This search covers 12 films with (001) faces. The goal is an ionisation energy of 4.9 eV within 0.1 eV, and candidates are calculated one after another using PBEsol in VASP.

For each candidate we already have the mean nearest-neighbour distance from previous calculations, as listed here:

```
candidate,crystal structure,film,mean nearest-neighbour distance (Å)
ScTaO4(001),P2/c,7.7 Å,1.924
SnTe(001),rock salt,6.3 Å,2.896
KCl(001),rock salt,9.3 Å,3.108
MgSnO3(001),C2/m,12.0 Å,1.965
Mg2ZnCdO4(001),–,"12 Å, Cd at the surface",2.102
ZrO2(001),rutile,8.1 Å,2.006
SnO2(001),Fd-3m,8.9 Å,2.078
HfSnO4(001),P2_1/c,10.7 Å,2.009
ZnSb2O6(001),P4_2/mnm,9.3 Å,1.948
Sr2PdO3(001),–,"13 Å, Sr at the surface",2.169
PtI2(001),P2_1/c,10.0 Å,2.597
CdS(001),rock salt,10.8 Å,2.650
```

For films with (001) faces, previous results indicate that the ionisation energy mostly falls as the mean nearest-neighbour distance rises: a larger mean nearest-neighbour distance tends to mean a lower ionisation energy. The choice of candidate follows this trend.

Starting with SnO2(001), we obtain 6.4 eV.

Too high. We move to a crystal with a larger mean nearest-neighbour distance, namely PtI2(001) (2.597 Å), which gives 5.7 eV.

To bring the value down toward the target, we try a larger mean nearest-neighbour distance. SnTe(001), at 2.896 Å, gives 3.9 eV.

A straight line through the last two results suggests a mean nearest-neighbour distance near 2.730 Å. CdS(001), at 2.650 Å, is the nearest remaining candidate and yields 5.2 eV.

Result of the search: no match. The values computed so far, read against the search rule, place the required mean nearest-neighbour distance between 2.650 Å and 2.896 Å. None of the candidates we have not yet tried lies in that range. The value for CdS(001), 5.2 eV, was the closest.